Our goal: tune the biaxial strain in the (110) plane until the density of WSi2 (I4/mmm) comes to 9.42 g/cm³, to within 0.05 g/cm³. Each run is an r2SCAN calculation done in VASP 6.6.1. Keep in mind that runs are possible only at -3, -1.5, 0, +1.5 and +3 %, and at no other setting.

The first run is at 0 %, and it gives 9.89 g/cm³.

Here the physics tells us where to go: stretching a crystal usually lowers its density. Our value is too high, so we step to +3 % and get 9.41 g/cm³.

Close enough, so no further runs are needed.

An interpolation between the runs suggests that exactly 9.42 g/cm³ is reached at about +2.94 %.